Pressure as a handle on the mean nearest-neighbour distance of WTeSe3O3 (Cmm2)

At which pressure does the mean nearest-neighbour distance of WTeSe3O3 (Cmm2) come to 2.0765 Å, within 0.0010 Å? Calculations with LDA in VASP 6.6.1 answer this. For this exercise, the available settings are limited to 0, 1, 2, 3 and 4 GPa.

The first run, at 0 GPa, gives 2.1062 Å.
So far the result is too high, and it is known that pressure usually brings the atoms closer together. The search therefore continues with 1 GPa and obtains 2.1022 Å.
That moved in the right direction, though not far enough. Going further, to 2 GPa, gives 2.0982 Å.
Further along the same way, at 3 GPa, the result is 2.0950 Å.
Right direction, but not far enough yet. A run at 4 GPa gives 2.0770 Å.
The target of 2.0765 Å is now met within the tolerance, and the search is complete.

The table below lists every run described above, in the order in which they were made.

```
pressure (GPa),mean nearest-neighbour distance (Å)
0,2.1062
1,2.1022
2,2.0982
3,2.0950
4,2.0770
```